A search for a wanted band gap among crystals of space group P-4m2

The task is to find, among 8 crystals of space group P-4m2, a crystal with a band gap of 2.55 eV. The tolerance is 0.08 eV. The calculations use B3PW91 in PySCF 2.15.1, one candidate at a time. All structures had already been relaxed with PBE. This is a different method from the one used for the values. For every candidate, the mean atomic mass is known beforehand. The following table gives it.

```
candidate,mean atomic mass (u)
AlInP2,50.94
In2AsP,83.88
Ga2AsP,61.34
Al2SbP,51.67
InCuTe2,108.39
GaAlP2,39.66
Al2AsP,39.96
Zn2TeSe,84.33
```

Among crystals of space group P-4m2, a higher mean atomic mass mostly goes with a smaller band gap. Earlier results show this. We use it to choose the next candidate.

1. We start with Ga2AsP. The calculation gives 1.88 eV.
2. The result is too low. The search moves to a lower mean atomic mass. The next candidate is Al2AsP, at 39.96 u. It yields 2.55 eV.

This is within the tolerance of the target. This crystal is the one we were looking for.